Goal: a change in volume per atom of 2.8 %, within 0.2 %, among 12 point defects in crystals that contain oxygen. Candidates are run singly with SevenNet-l3i5 in SevenNet 0.13.0. Earlier calculations provide the following distances to the site's neighbours for the candidates.

| candidate | crystal structure | defect | mean distance to neighbours (Å) |
|---|---|---|---|
| ZnWO4 | P2/c | Ti-doped, cell of 24 atoms | 2.01 |
| BaTaO3 | R-3m | 25% La, −2% biaxial strain in the (111) plane | 2.30 |
| TaNbV2O10 | P4 | 5% N | 1.68 |
| AlGaIn2O6 | P-6m2 | P-doped, cell of 30 atoms | 2.28 |
| ZrTiO4 | I-4m2 | Bi-doped, cell of 30 atoms | 2.24 |
| SiBi12O20 | I23 | H-doped, cell of 33 atoms | 2.34 |
| Mg3Zn2CdO6 | P3m1 | N-doped, cell of 36 atoms | 2.03 |
| TiSiGe2N4O2 | P1 | 8.33% C | 1.87 |
| ZnCdO2 | P3m1 | Al-doped, cell of 48 atoms | 1.81 |
| Si2SnO6 | C2 | In-doped, cell of 36 atoms | 2.05 |
| LiNbO3 | R3c | Zr-doped, cell of 40 atoms | 2.15 |
| BaRuO3 | R-3m | S-doped, cell of 30 atoms | 2.37 |

In earlier results for point defects in crystals that contain oxygen, the distance to the site's neighbours and the change in volume per atom mostly rise together. A candidate with a larger distance to the site's neighbours is therefore expected to have a larger change in volume per atom. First run: TaNbV2O10 with 5% N, giving 0.8 %. The result is below target. Next is TiSiGe2N4O2 with 8.33% C, with a larger distance to the site's neighbours of 1.87 Å, giving 0.9 %. The value is too low. In-doped Si2SnO6, whose distance to the site's neighbours is larger at 2.05 Å, gives 0.5 %. For In-doped Si2SnO6, the result departs from the target despite its distance to the site's neighbours. The search goes on. P-doped AlGaIn2O6 follows, chosen for its larger distance to the site's neighbours of 2.28 Å. Result: 3.8 %. Estimating linearly, the target corresponds to a distance to the site's neighbours of about 2.21 Å. Bi-doped ZrTiO4, at 2.24 Å, is run next and gives 4.3 %. The result for Bi-doped ZrTiO4 moved away from the target, against the rule of thumb. Distance to the site's neighbours is not the only factor. To bring the value down, Zr-doped LiNbO3 (distance to the site's neighbours 2.15 Å, so smaller) is tried: 2.7 %. With this result inside the tolerance, this crystal is the answer. The search ends.